Here we search for one setting. What pressure brings the mean nearest-neighbour distance of KBr (rock salt) to 3.2490 Å? We accept any result within 0.0090 Å. The runs use VASP 6.6.1 with r2SCAN. The available settings are 0, 1, 2 and 4 GPa. No values in between can be computed here.

Our starting point is 0 GPa. There the value is 3.3041 Å. So far the value is too high. Since pressure usually brings the atoms closer together, the search moves to 1 GPa. That run gives 3.2449 Å. That is within the tolerance, so the search ends. For the exact target of 3.2490 Å, interpolation between the runs gives about 0.93 GPa.